At what strain along [1-100] under uniaxial stress does the volume per atom of Sr3MgPtO6 (R-3c) come to 13.85 Å³, within 0.01 Å³? This is answered by calculations with PET-OMat-S, carried out in UPET. The data set contains runs for -2.4, -1.6, -0.8 and 0 %, and for no other settings.

A first run is made at 0 %. It gives 13.95 Å³. Because stretching a crystal usually gives it more volume, a value that is too high tells us which side to search next. The next setting is -1.6 %, with a result of 13.84 Å³. That lies close enough to the target of 13.85 Å³, so no further runs are needed. If one interpolates between the runs, a value of exactly 13.85 Å³ corresponds to about -1.455 %.